One at a time, 12 crystals that contain zirconium are calculated with PBEsol in SIESTA until one shows a formation energy of -2.7046 eV/atom, within 0.0700 eV/atom.

Values of the mean nearest-neighbour distance for all candidates are available from earlier calculations and appear below.

```
candidate	structure	mean nearest-neighbour distance (Å)
Zr6CN5	C2/m	2.28
ZrSnO4	I4_1/a	2.04
ZrHf2Si2SnO12	C2	1.77
ZrV3N4	Cmmm	2.08
ZrCu	CsCl type	2.78
Zr2HfCN2	Immm	2.27
ZrN	rock salt	2.28
Zr3CoPd2Ge3	Amm2	2.56
ZrTe	NiAs type	2.92
ZrHf3N4	Cmmm	2.24
ZrTiNb2Si4	Pm	2.51
ZrSnS4	P-4m2	2.53
```

The choice is guided by earlier results for crystals that contain zirconium: in these, a larger mean nearest-neighbour distance mostly comes with a higher formation energy.

For ZrN, the first candidate, the result is -2.1817 eV/atom. That is too high, so a crystal with a smaller mean nearest-neighbour distance comes next: ZrSnO4, whose mean nearest-neighbour distance is 2.04 Å. It gives -2.5998 eV/atom. Next, because the value is too high, comes ZrHf2Si2SnO12, whose mean nearest-neighbour distance of 1.77 Å is smaller. Its result is -2.7292 eV/atom. Since this is within the tolerance of the target value, this crystal is the one that was looked for, found after three runs.